Calculations with PBE in CP2K are used to find at which biaxial strain in the (10-10) plane the minimum direct gap of La2SO2 (P-3m1) comes to 3.26 eV, within 0.03 eV. Runs could be performed at -1.2, 0, +1.2 and +2.4 % and at no other settings.

At 0 %, the first run yields 3.47 eV. Too high as it stands, the result leaves the direction open, so the next run is placed at +1.2 %. It gives 3.34 eV.

On a straight line through the two latest results, the target falls at about +1.9 %, and the run at +2.4 %, the nearest available setting, gives 3.20 eV. In the end, none of the available settings is suitable. The target of 3.26 eV sits between the results of +1.2 % and +2.4 %, neither of which is close enough. The best available is +2.4 %, at 3.20 eV, while linear interpolation points to about +1.9 %.